# Si3Ge2 (Cm): solving for the share of Ge replaced by C that yields a given density

This search looks for the share of Ge replaced by C that brings the density of Si3Ge2 (Cm) to 3.440 g/cm³ within 0.020 g/cm³, using CP2K 2026.2 with PBE. Only the following settings are available for runs: 0, 25, 50, 75 and 100 %.

Our first setting is 100 %, which gives 3.017 g/cm³. With the first run at the end of the range already too low, every remaining candidate lies on one side. The workflow picks 75 % and obtains 3.184 g/cm³. Drawing a straight line through the last two points puts the target near 37 %. We run at 25 %, the closest setting we can use, and get 3.449 g/cm³. This meets the target within the tolerance. The search took three runs in total.